## Finding a suitable band gap among crystals that contain tellurium

Among 12 crystals that contain tellurium, we search for one whose band gap equals 4.189 eV to within 0.090 eV. Each candidate is calculated in turn with HSE06 in the unnamed code.

For every candidate, the mean atomic mass is known in advance and is given in the following table.

| candidate | mean atomic mass (u) |
|---|---|
| Ga2CuAgTe2SeS (P1) | 85 |
| AlCuTe2 (I-42d) | 86 |
| TeO2 (P2_12_12_1) | 53 |
| In2Cu2Te3S (C2) | 96 |
| Mg2Cd2TeS3 (Cm) | 62 |
| CdAu2GeTe4 (I-42m) | 136 |
| BeCu3Te4 (P-43m) | 89 |
| Zn2GaAgTe4 (I-42m) | 102 |
| NbTe (NiAs type) | 110 |
| Sc2TeS2 (Immm) | 56 |
| AlAgTe2 (P3m1) | 98 |
| MgTe (NiAs type) | 76 |

Earlier results for crystals that contain tellurium show that those with a higher mean atomic mass mostly have a smaller band gap. This trend guides the choice among the candidates. The first candidate is BeCu3Te4, and its band gap comes out as 0.000 eV. Since the value is too low, we move to a crystal with a lower mean atomic mass, namely TeO2 at 53 u. Its result is 4.250 eV. This meets the target: TeO2 has a value of 4.250 eV, and the search is complete after two runs.